Looking for a longitudinal speed of sound of 5.6 km/s within 0.1 km/s among 11 crystals that contain gallium, calculating one candidate at a time with PET-MAD-S 1.6 in UPET.

The table below gives the volume per atom of each candidate, taken from earlier calculations.

| candidate | structure | volume per atom (Å³) |
|---|---|---|
| GaInSe2 | R3m | 25.38 |
| Ga2SbP | P-4m2 | 24.32 |
| GaIn2Cu3Se3S3 | P31m | 22.14 |
| Al2GaInSe6 | P-3m1 | 24.39 |
| Hf2GaC | R-3m | 16.21 |
| NaLiGa2Te4 | I-4 | 32.25 |
| KMg2Ga | F-43m | 25.99 |
| GaTlAsP | Pmm2 | 25.13 |
| GaP | rock salt | 16.69 |
| AlGaSbP | P3m1 | 24.77 |
| AlGa4N5 | R3m | 11.19 |

In earlier results for crystals that contain gallium, those with a larger volume per atom mostly showed a lower longitudinal speed of sound. So we lean on the volume per atom when choosing.

1. First candidate: AlGa4N5, with a longitudinal speed of sound of 7.9 km/s.
2. The last result is above the target, so the search moves to a larger volume per atom. GaIn2Cu3Se3S3, with 22.14 Å³, gives 4.3 km/s.
3. The linear estimate points to a volume per atom of about 18.19 Å³. Closest among the rest is GaP, with 16.69 Å³. Result: 5.8 km/s.

Stopping the search for now, with the target of 5.6 km/s not reached. Based on the rule behind the search and the results in hand, the crystal would need a volume per atom in the range 16.69 Å³ to 22.14 Å³, and none of the remaining candidates is in that range. The closest value came from GaP: 5.8 km/s.